We want the strain along [111] under uniaxial stress at which BaZrO3 (cubic perovskite) has a transverse strain of -0.14 %, give or take 0.03 %, and find it with rigid-ion Morse in LAMMPS. The runs are restricted to -1, -0.5, +0.5 and +1 %. No other settings can be used.

We start at +1 %, which gives -0.30 %.

The current value is too low. It is known that a crystal that is stretched in one direction usually shrinks across it, so -0.5 % is the sensible next step. The run at -0.5 % gives 0.15 %.

The linear estimate based on the last two results is about +0.47 %, so the next run is at +0.5 %, the nearest available setting. It gives -0.15 %.

The result lies within the tolerance, which ends the search after three runs.